Among 15 crystals that contain antimony, we seek one with a volume per atom of 14.4 Å³ (within 0.9 Å³). Candidates are calculated singly, with PBE in VASP, until one meets this. As a guide, the table below shows the mean atomic mass of each candidate, known beforehand.

| candidate | structure | mean atomic mass (u) |
|---|---|---|
| Cs5Sr2Bi2Sb | I4mm | 138.0 |
| YSc2Al2Sb5 | R3m | 84.2 |
| CoCuSb4 | Fdd2 | 101.6 |
| Ga7Sb3As3P | P1 | 79.2 |
| Hg2SbCl | R3m | 139.6 |
| Li2SbOF5 | P3_1 | 27.4 |
| Y2Pt2BiSb | R3m | 149.8 |
| InSb | rock salt | 118.3 |
| AlGa2In3Sb6 | P31m | 103.5 |
| Rb2Zn4FeSb4 | Cmcm | 88.7 |
| Zn5Sb | R32 | 74.8 |
| AgSbO3 | Fd-3m | 55.5 |
| Na2Ca6BiSbO12 | R-3 | 36.8 |
| Na3SbO3 | I-43m | 34.1 |
| Al2Ga3Sb5 | Imm2 | 87.2 |

Among crystals that contain antimony, a higher mean atomic mass has mostly gone together with a larger volume per atom in earlier results, and this is used to choose among the candidates.

For the first candidate, Zn5Sb, the volume per atom comes out at 19.8 Å³. Since the value exceeds the target, the next candidate should have a lower mean atomic mass. This is AgSbO3, at 55.5 u, which yields 14.2 Å³. The result fits the target, so this is the crystal in question. In all, two runs were made.